Calculations with r2SCAN+D3(BJ) in GPAW 26.7.0 are carried out on 11 crystals that contain potassium, one at a time, to find one with a minimum direct gap of 2.725 eV, within 0.200 eV. All calculations were performed on structures that had been relaxed beforehand with PBE. Each candidate is listed below together with its mean atomic mass, which is already known.

\begin{tabular}{lrr}
\hline
candidate & structure & mean atomic mass (u) \\
\hline
K2SiF6 & Fm-3m & 24.5 \\
RbKBi2O4 & C2 & 75.8 \\
K2CuAs & Cmcm & 54.2 \\
K4LiGaF8 & C2/m & 27.5 \\
KNaH2S2 & Pm & 21.4 \\
KNa2S3 & Amm2 & 30.2 \\
KAuS5 & Ibam & 56.6 \\
KNaTe2H2 & Pm & 53.2 \\
K4LiInF8 & C2/m & 30.7 \\
K4LiAlF8 & C2/m & 24.4 \\
K6HgTe4 & P6\_3mc & 86.0 \\
\hline
\end{tabular}

In earlier results for crystals that contain potassium, those with a higher mean atomic mass have mostly shown a smaller minimum direct gap. The search makes use of this relation when selecting candidates.

The first calculation is carried out for K4LiAlF8 and yields a minimum direct gap of 6.481 eV.

The target has been exceeded, which calls for a higher mean atomic mass. The next candidate is K2CuAs, with 54.2 u, and the result is 1.493 eV.

Fitting a straight line to the last two points gives a mean atomic mass of roughly 46.8 u for the target. Among the candidates left, KNaTe2H2, with 53.2 u, is closest. Its result is 2.749 eV.

With this result the search is complete after three runs. The crystal matches 2.725 eV within the tolerance.